At what strain along [001] under uniaxial stress does the mean nearest-neighbour distance of AlNi (CsCl type) come to 2.484 Å, within 0.001 Å? To answer this, we ran calculations with PBEsol in VASP 6.6.1 at a sequence of settings. Only the settings 0, +1.2, +2.4 and +3.6 % were available for runs, and no values between them have been computed.

A first run at 0 % yielded 2.478 Å.
The value obtained so far was too low, and since stretching a crystal usually moves its atoms apart, the search moved to +1.2 %, which gave 2.481 Å.
Drawing a straight line through the two most recent results puts the target near +2.4 %. We therefore chose +2.4 %, which is as close as the settings allow, and found 2.484 Å.
That is close enough to the target of 2.484 Å, and no further runs were needed.

For reference, every run mentioned above is collected in the following table in the order it was carried out.

| strain (%) | mean nearest-neighbour distance (Å) |
|---|---|
| 0 | 2.478 |
| 1.2 | 2.481 |
| 2.4 | 2.484 |